The task is to find, among 11 crystals that contain germanium, one whose minimum direct gap equals 3.193 eV within 0.070 eV. Calculations with PBE0@PBE in GPAW are done one candidate at a time. A prior relaxation with PBE provided the crystal structures. The mean atomic mass requires no new calculation. The table shows it for every candidate.

| candidate | structure | mean atomic mass (u) |
|---|---|---|
| Hf2GeN4 | I-42d | 69.4 |
| Si3GeSn2N8 | Pm | 36.2 |
| GeO2 | Pbcn | 34.9 |
| Si4GeSnN8 | Pm | 29.7 |
| GeSe2 | I-42d | 76.9 |
| Zr3GeO8 | Immm | 39.5 |
| In2SiGeO7 | Cm | 40.2 |
| HfGeO4 | Cmmm | 52.5 |
| GeO2 | P3_121 | 34.9 |
| HfSiGe2O8 | Pmmm | 40.0 |
| GeSn3O8 | Pmmm | 46.4 |

Earlier results for crystals that contain germanium show a pattern. Those with a higher mean atomic mass mostly have a smaller minimum direct gap. This guides the choice of candidates. First, Zr3GeO8 is calculated. Its minimum direct gap is 4.612 eV. The result lies above the target. We therefore turn to a crystal with a higher mean atomic mass: Hf2GeN4, at 69.4 u. Its value is 3.548 eV. This is too high. The next candidate should have a higher mean atomic mass. We take GeSe2, with a mean atomic mass of 76.9 u. It gives 3.195 eV. This is the crystal we were looking for.